Finding the share of Cu replaced by Ag that gives CdCu2GeTe4 (Fmm2) a chosen lattice parameter b

We want the share of Cu replaced by Ag that brings the lattice parameter b of CdCu2GeTe4 (Fmm2) to 8.7807 Å, to within 0.0100 Å. Calculations with PET-MAD-S 1.6+D3(BJ) in UPET are used to find it. In this workflow the setting can take the values 0, 25, 50, 75 and 100 % and nothing in between.

At 0 %, the first calculation gives 8.7037 Å. With the first result too low and the first setting already at the edge of the range, there is only one direction left to search. Running 25 % next gives 8.7846 Å. That is close enough to 8.7807 Å to fall within the tolerance, and the search stops after two runs.